### NaSb (P4/mmm): adjusting biaxial strain in the (001) plane to reach a given maximum zone-centre phonon frequency without LO shift

This entry determines, by PET-OMat-S calculations in UPET, the biaxial strain in the (001) plane at which NaSb (P4/mmm) attains a maximum zone-centre phonon frequency without LO shift of 174.93 cm⁻¹ within 0.40 cm⁻¹. Only the settings -1, 0, +1 and +2 % are open to calculation.

A first calculation at 0 % yields 172.36 cm⁻¹. The value is below the target. A single run does not tell me the direction, so I try +1 % next and get 169.29 cm⁻¹. The linear estimate through the last two points is -0.8 %. Taking the nearest available setting, -1 %, I obtain 175.08 cm⁻¹. This result lies close enough to 174.93 cm⁻¹, and the search ends after three runs.